Finding a crystal with a chosen bulk modulus among crystals of two elements

Which of 9 crystals of two elements has a bulk modulus of 20 GPa, within 5 GPa? The bulk modulus is calculated with PET-MAD-S 1.6+D3(BJ) in UPET 0.3.1, one candidate at a time.

The table below lists the mean nearest-neighbour distance for each candidate, taken from earlier calculations.

\begin{tabular}{lrr}
\hline
candidate & structure & mean nearest-neighbour distance (Å) \\
\hline
MgTe & wurtzite & 2.782 \\
Mg2Si & antifluorite & 2.724 \\
ZnTe & R3m & 2.627 \\
HfSe2 & Pa-3 & 2.681 \\
AlSb & wurtzite & 2.662 \\
GaN & wurtzite & 1.940 \\
ZnO & P4\_2/mnm & 1.929 \\
MgCl2 & CdI2 type & 2.497 \\
Sb2Te3 & Pnma & 2.872 \\
\hline
\end{tabular}

Previous calculations on crystals of two elements show a tendency for the bulk modulus to be lower when the mean nearest-neighbour distance is larger, and this informs the selection.

The search begins with ZnO. Its bulk modulus is calculated as 140 GPa.

This is too high, so a crystal with a larger mean nearest-neighbour distance is taken next: ZnTe, whose mean nearest-neighbour distance is 2.627 Å. It gives 49 GPa.

A linear estimate places the target at a mean nearest-neighbour distance of about 2.849 Å. Among the remaining candidates, Sb2Te3 is nearest with 2.872 Å, and its result is 21 GPa.

With the target at 20 GPa, this result is close enough, and the search concludes with this crystal.